This record addresses the following question: which of 12 films with (110) faces has an ionisation energy of 3.4 eV, within 0.2 eV? The ionisation energy is calculated for one candidate at a time with r2SCAN in GPAW. Before the present calculations, each structure was relaxed with PBEsol.

Each candidate's band gap has already been calculated. The values are given in the table below.

```
candidate      crystal structure                     film  band gap (eV)
In2Tl3I5(110)                  –  15 Å, In at the surface           1.21
HfC(110)             zinc blende                    7.1 Å           0.54
SrCaPBr(110)              P4/mmm                   12.3 Å           0.79
GaP(110)             zinc blende                   21.1 Å           1.33
Cd2TeSe(110)                   –   9 Å, Se at the surface           1.59
RbBr(110)              rock salt                    9.7 Å           4.56
InP(110)             zinc blende                   18.7 Å           1.36
InCuSe2(110)               I-42d                   10.2 Å           0.80
Cs2PdF6(110)               Fm-3m                    9.5 Å           2.56
LuNbO4(110)             I4_1/amd                    7.6 Å           4.09
AlN(110)             zinc blende                    9.3 Å           3.19
LiAlH4(110)                P-43m                   11.3 Å           4.34
```

Among films with (110) faces, a larger band gap has mostly gone with a higher ionisation energy in earlier results, and the search uses this as a guide. For Cd2TeSe(110), the first crystal calculated, the ionisation energy is 5.7 eV. As the result exceeds the target, the next candidate should have a smaller band gap. HfC(110), with 0.54 eV, yields 3.4 eV. With this result the target of 3.4 eV is met within the tolerance, and this crystal is therefore the answer.